We want to know at which strain along [0001] under uniaxial stress the volume per atom of Si7SnC8 (R3m) comes to 11.06 Å³, give or take 0.01 Å³. The calculations were done with PBE in VASP. Keep in mind that we can run it at -1.5, -1, -0.5 and 0 %, and at no other setting.

The first setting tried was 0 %, and it gave 11.19 Å³. Up to now the value is too high. It is known that stretching a crystal usually gives it more volume. Following that, the search moves on to -0.5 %, where the result is 11.14 Å³. Drawing a straight line through the last two results puts the target at roughly -1.30 %. The closest setting I could use was -1.5 %, and it gave 11.06 Å³. This result is close enough to 11.06 Å³, so no further runs are needed. The search took three runs in total.